The aim was to find the biaxial strain in the (001) plane for which the mean nearest-neighbour distance of HfO2 (P4_2/nmc) equals 2.031 Å to within 0.002 Å. To this end, rSCAN calculations were run with VASP 6.6.1. Calculations can be performed only at the following settings: -3, -2, -1 and 0 %.

At 0 %, a value of 2.050 Å was obtained in the first run.

So far the result is too high. It is known that stretching a crystal usually moves its atoms apart. Accordingly, -1 % is chosen as the next setting, and 2.040 Å is obtained.

Drawing a straight line through the last two points yields about -1.9 % for the target. The next run was therefore performed at -2 %, giving 2.030 Å.

The target of 2.031 Å is thus met within the tolerance, and the search is ended after three runs.